Finding the biaxial strain in the (001) plane at which HfTi3Si4 (Pm) reaches a target mean nearest-neighbour distance

At which biaxial strain in the (001) plane does the mean nearest-neighbour distance of HfTi3Si4 (Pm) reach 2.47 Å, within 0.01 Å? Calculations with PET-MAD-S 1.6 in UPET 0.3.1 answer this. Runs can only be done at -4.5, -3, -1.5 and 0 %. Nothing in between is available.

The search begins at 0 %, with a result of 2.49 Å. The value so far is too high. Since stretching a crystal usually moves its atoms apart, the next run moves to -3 %, which gives 2.44 Å. A straight line through the last two runs reaches the target at about -1.2 %. The nearest available setting is -1.5 %, which gives 2.47 Å. This lies within the tolerance, and the search ends.

Each run described in this section is given in the table, ordered by when it was made.

| strain (%) | mean nearest-neighbour distance (Å) |
|---|---|
| 0 | 2.49 |
| -3 | 2.44 |
| -1.5 | 2.47 |